Here we have 12 films that contain molybdenum. We want one whose density of states near the Fermi level is 0.862 states/eV per atom, give or take 0.020 states/eV per atom. The runs use PBE in VASP, one candidate at a time. The mean nearest-neighbour distance of every candidate is known from earlier calculations. Here they are.

| candidate | crystal structure | film | mean nearest-neighbour distance (Å) |
|---|---|---|---|
| TaW2Mo2(010) | Fmm2 | 6.8 Å | 2.713 |
| Mo2AsP(100) | Pmn2_1 | 5.0 Å | 2.432 |
| Ag2Mo3(001) | – | 8 Å, Ag at the surface | 2.781 |
| W5Mo(010) | Cmmm | 13.5 Å | 2.707 |
| W2MoSi6(110) | Fmmm | 5.9 Å | 2.433 |
| NbMo(010) | Cmmm | 11.5 Å | 2.744 |
| TaWMo(100) | Fmm2 | 8.0 Å | 2.629 |
| TaMoN2(11-20) | P6_3/mmc | 5.8 Å | 2.066 |
| Mo2N(11-20) | R-3m | 4.4 Å | 1.987 |
| MoSiGe(110) | I4mm | 7.0 Å | 2.580 |
| AlMo3(010) | Immm | 8.8 Å | 2.645 |
| NbWMo(010) | Fmm2 | 11.4 Å | 2.731 |

For films that contain molybdenum, earlier results link mean nearest-neighbour distance and density of states near the Fermi level. Where the mean nearest-neighbour distance is larger, the density of states near the Fermi level is mostly higher too. This helps us pick candidates.

We start with Mo2N(11-20). The result is 0.806 states/eV per atom. The result is too low. A crystal with a larger mean nearest-neighbour distance should help. We choose TaMoN2(11-20), at 2.066 Å, and get 0.413 states/eV per atom. Against the rule of thumb, TaMoN2(11-20) takes us away from the target. The mean nearest-neighbour distance is not the only factor. The search continues. Since the value is too low, a crystal with a larger mean nearest-neighbour distance is chosen next. This is W5Mo(010), with 2.707 Å, and it gives 0.643 states/eV per atom. The value is below the target. Next comes Ag2Mo3(001), whose mean nearest-neighbour distance is larger at 2.781 Å. The result is 0.893 states/eV per atom. The straight line through the last two results reaches the target at a mean nearest-neighbour distance of about 2.772 Å, and NbMo(010) (2.744 Å) is closest among those left. It gives 0.858 states/eV per atom. The result is close enough to 0.862 states/eV per atom, and the search stops here.